Which of 10 crystals that contain titanium has an effective hole mass of 0.712 mₑ, to within 0.070 mₑ? To answer this, candidates are calculated one after another with PBE+U in SIESTA. The calculations were performed on structures that had been relaxed with r2SCAN beforehand. Values of the minimum direct gap from earlier calculations are listed below for all candidates.

```
candidate          structure  minimum direct gap (eV)
ZrTiPb2O6              Fm-3m                     2.52
PbTiO3      cubic perovskite                     1.96
Sr3ZrTi2O9              Cmmm                     2.77
KScTi2O6                Amm2                     3.34
KScTi2O6                Pmm2                     3.58
HfTi3O8                 Cmmm                     2.34
SrTiAl2O6                R32                     2.01
SrTiAl2O6              I-42m                     1.87
SrTiAl2O6             P4/mmm                     1.01
TiSiO4                 P-3m1                     3.66
```

In earlier results for crystals that contain titanium, the crystals with a larger minimum direct gap mostly also have a larger effective hole mass. The search makes use of this.

Starting with KScTi2O6 (Amm2), one obtains an effective hole mass of 1.614 mₑ. Since the result is too high, the search moves to a smaller minimum direct gap. The candidate SrTiAl2O6 (R32), whose minimum direct gap is 2.01 eV, gives 1.387 mₑ. The value is above the target. A smaller minimum direct gap is therefore sought, and SrTiAl2O6 (P4/mmm) (1.01 eV) is calculated next, giving 0.673 mₑ. Accordingly, this is the crystal sought, and the search is concluded.